## A search of crystals of three elements for a specified band gap

From 10 crystals of three elements, a crystal is to be identified whose band gap is 4.9 eV, within 0.1 eV. The band gap is obtained one candidate at a time from RPBE calculations in SIESTA. Prior to the calculations, each crystal structure had been relaxed with PBEsol. The table below lists the mean atomic mass of each candidate, which is already known.

\begin{tabular}{lrr}
\hline
candidate & structure & mean atomic mass (u) \\
\hline
TiNbGe2 & Cmmm & 72 \\
Zr2TiN3 & P-3m1 & 45 \\
CdSe2C2 & Pc & 59 \\
AlIn2N3 & Cmc2\_1 & 50 \\
Ga3InO6 & Cm & 42 \\
KBrO4 & I4\_1/a & 30 \\
LiAlO2 & P4\_12\_12 & 16 \\
MgZn3O4 & Cm & 36 \\
ZnSnN2 & P3m1 & 53 \\
Ge2SeS & R-3m & 64 \\
\hline
\end{tabular}

Among crystals of three elements, the band gap has in earlier results mostly fallen as the mean atomic mass rises, and the search is guided accordingly.

The first candidate is KBrO4, whose band gap comes out as 3.1 eV. As the value falls short of the target, the next candidate should have a lower mean atomic mass. This is LiAlO2, at 16 u, which gives 4.9 eV. The result matches the target of 4.9 eV within the tolerance, so this crystal is the one looked for, found after two runs.